Finding the pressure that gives Ni3Pt (Cu3Au type) a chosen maximum zone-centre phonon frequency without LO shift

For Ni3Pt (Cu3Au type), which pressure gives a maximum zone-centre phonon frequency without LO shift of 289 cm⁻¹? Within 1 cm⁻¹ is close enough. Calculations with MEAM in LAMMPS will tell. We can only run the calculations at 0, 2, 4, 6 and 8 GPa.

A first calculation at 0 GPa gives 277 cm⁻¹. The first setting was the outermost one available. Its value was too low. So the remaining choices all lie on one side. We try 2 GPa next and obtain 283 cm⁻¹. Fit a straight line to the last two points. It meets the target at about 4.0 GPa. So the next run is at 4 GPa, the nearest setting, and gives 289 cm⁻¹. The result falls within the tolerance. No further runs are needed.

All of these runs are collected in the following table. They appear in the order they were carried out.

| pressure (GPa) | max. phonon at Γ, no LO shift (cm⁻¹) |
|---|---|
| 0 | 277 |
| 2 | 283 |
| 4 | 289 |